# Setting the density of HfSiO4 (I4_1/amd) by biaxial strain in the (001) plane

For HfSiO4 (I4_1/amd), we look for the biaxial strain in the (001) plane that brings the density to 7.044 g/cm³, to within 0.010 g/cm³, using LDA calculations in VASP 6.6.1. For this, the options are 0, +1, +2 and +3 %, with nothing outside that list.

First up is 0 %, giving 7.145 g/cm³. The current value is too high. It is known that stretching a crystal usually lowers its density, so +1 % is the sensible next setting. It gives 7.047 g/cm³. That is within tolerance of the target, so the search stops here after two runs.